The task is to find the biaxial strain in the (110) plane at which the band gap of GeO2 (rutile) reaches 1.113 eV, within 0.030 eV. This is determined by calculations with revPBE in FLEUR MaX-R8.1. Geometry relaxation had been carried out with PBE and was not repeated here. Permitted settings for the runs: 0, +0.75, +1.5 and +2.25 %.

At 0 %, the calculated value is 1.280 eV. Because the first run was made at an end setting and gave a value above the target, the search can continue on one side only. The next run uses +1.5 % and gives 0.917 eV.

The linear estimate is +0.69 %. The next run is therefore at +0.75 %, and it gives 1.097 eV. The result is within the tolerance, so no further runs are needed. Total: three runs.

The following table lists all runs in chronological order.

| strain (%) | band gap (eV) |
|---|---|
| 0 | 1.280 |
| 1.5 | 0.917 |
| 0.75 | 1.097 |